At which strain along [111] under uniaxial stress does the band gap of CdTe (zinc blende) reach 1.374 eV, within 0.007 eV? Calculations with G0W0@PBE in VASP should answer this. The structures come from an earlier relaxation with PBEsol. The choice is limited to -3, -2, -1 and 0 %. Settings in between can't be run.

The first run, at −1 %, gives 1.353 eV. The value is below the target. To see which way the setting acts, we try −3 % and get 1.278 eV. The linear estimate from the last two runs is about −0.4 %. The closest available setting is 0 %, and it gives 1.389 eV. No available setting hits 1.374 eV. It lies between the results of the neighbouring settings −1 % and 0 %, and both miss the tolerance. Closest is 0 % at 1.389 eV. By linear interpolation, the target would be reached at about −0.4 %.